Candidates: 11 crystals that contain cadmium. Wanted: a maximum zone-centre phonon frequency without LO shift of 304.4 cm⁻¹, allowing 10.0 cm⁻¹. Each is calculated in turn with PBE in VASP 6.6.1.

Previously calculated bulk modulus per candidate:

| candidate | structure | bulk modulus (GPa) |
|---|---|---|
| TiCd2O4 | Pbam | 144.06 |
| CdPdO2 | Pmna | 124.92 |
| CdZnS2 | P-4m2 | 61.29 |
| Cd4HgS5 | R3m | 53.18 |
| CdSnF4 | R-3m | 80.52 |
| Mg5Cd | C2/m | 38.86 |
| Y2CdSe4 | spinel | 51.77 |
| Cd2SnSeS2 | P3m1 | 29.36 |
| Zn3CdSe2S2 | P3m1 | 57.77 |
| Na2CdGe | F-43m | 29.23 |
| MgZn2CdTe4 | P3m1 | 37.71 |

Within crystals that contain cadmium, earlier results suggest that a higher bulk modulus mostly means a higher maximum zone-centre phonon frequency without LO shift. Candidates picked with that in mind.

Began with CdZnS2 and got 292.2 cm⁻¹. Too low, so next a crystal with a higher bulk modulus: CdSnF4 (bulk modulus 80.52 GPa), which gives 309.4 cm⁻¹. Match found: this is the crystal that was looked for. Search closed.